# Tuning the density of VCr2As2I2 (C2/m) by biaxial strain in the (001) plane

Using PBEsol in the unnamed plane-wave code, we look for the biaxial strain in the (001) plane at which the density of VCr2As2I2 (C2/m) comes to 5.898 g/cm³, with a tolerance of 0.010 g/cm³. For this question, the available settings are -1, 0, +1 and +2 %, and we cannot compute any values in between.

We begin with a run at 0 %, which gives 5.919 g/cm³. The current value is too high, and stretching a crystal usually lowers its density. The next setting is therefore +1 %. It returns 5.863 g/cm³. Settings 0 % and +1 % sit next to each other, and their results enclose 5.898 g/cm³. Neither one is close enough, so the search ends without a match. The nearest result comes from 0 % (5.919 g/cm³). Interpolating linearly between them gives about +0.4 %.